Among 15 crystals that contain titanium, we look for one with a density of 3.460 g/cm³, to within 0.200 g/cm³. Candidates are calculated one after another with CHGNet 0.3.0 in the chgnet package. Known values of the mean atomic mass for the candidates are listed here.

```
candidate	mean atomic mass (u)
ZrTiSi2 (Pmc2_1)	49
TiZn3NiSiO8 (R3m)	33
TiFeO3 (R3c)	30
TiIr2WO8 (Pm)	62
RbLaTiO4 (I4mm)	48
Ti5VO10 (Amm2)	28
PbTiO3 (Amm2)	61
TiOs (CsCl type)	119
BaTiO3 (P4mm)	47
ZrHfTi2Se8 (Pmm2)	83
TiCo2 (cubic Laves)	55
Li2TiO3 (C2/c)	18
LaTiNO2 (I2_12_12_1)	47
TiSnO4 (R-3m)	38
ZrTi3NbN5 (I4mm)	40
```

Earlier results for crystals that contain titanium show that those with a higher mean atomic mass mostly have a higher density. This guides the choice of the next candidate.

We start with LaTiNO2 and obtain 6.189 g/cm³. This is too high, so the next candidate has a lower mean atomic mass: Li2TiO3, at 18 u. It gives 3.393 g/cm³. This crystal is the one sought, and the search ends.